Search among crystals that contain niobium for a specified density

Target: a density of 7.11 g/cm³, within 0.20 g/cm³, among 14 crystals that contain niobium. Each candidate is calculated in turn with PBEsol in Quantum ESPRESSO. For guidance, the table gives the already known mean atomic mass of every candidate.

```
candidate           mean atomic mass (u)
TaNb3O8 (C2/m)                      49.0
TiNbSe4 (Cmmm)                      76.1
NbVFe2Sb2 (P-4m2)                   83.2
NaNbSnBiO6 (F-43m)                  54.0
HfTi2NbN4 (P2/m)                    52.9
TiNbMoN3 (Amm2)                     46.5
Ba2TiNbSe6 (P-3m1)                  88.9
Ta3Nb5 (Pmmm)                      125.9
ScNbO4 (Cmmm)                       33.6
Nb3In (Fm-3m)                       98.4
Zr4NbN5 (I4/mmm)                    52.8
ZrNbN2 (R-3m)                       53.0
LiNbO3 (R3c)                        29.6
TaNbAg2O6 (R-3)                     58.6
```

As earlier results for crystals that contain niobium show, a higher mean atomic mass usually means a higher density. Candidates are chosen with this in mind. Ta3Nb5 was calculated first and gives 11.92 g/cm³. Next, TaNbAg2O6, picked for its lower mean atomic mass of 58.6 u because the last value was too high. It returns 8.18 g/cm³. Linear estimate from the last two results: a mean atomic mass of about 39.3 u. The closest candidate left is ScNbO4, at 33.6 u, which yields 4.76 g/cm³. A straight line through the last two results puts the target at a mean atomic mass of about 50.8 u. Of the remaining candidates, TaNb3O8 comes nearest (49.0 u), and it gives 6.98 g/cm³. That matches the target of 7.11 g/cm³, and the search ends after four runs.